Which strain along [0001] under uniaxial stress gives ZnO (wurtzite) the wanted density

We searched for the strain along [0001] under uniaxial stress that gave ZnO (wurtzite) a density of 5.675 g/cm³, within 0.004 g/cm³. The calculations used PBEsol in Quantum ESPRESSO 7.5. We could run the calculations at -1.5, 0, +1.5 and +3 % and at no other settings.

A first run at -1.5 % came out at 5.758 g/cm³. Stretching a crystal usually lowers its density. The value so far was too high, so this fixed the side to search. We ran +1.5 % and obtained 5.704 g/cm³. A straight line through the last two runs reached the target at about +3.1 %. The nearest available setting was +3 %. It gave 5.678 g/cm³. That fell within the tolerance. No further run was needed.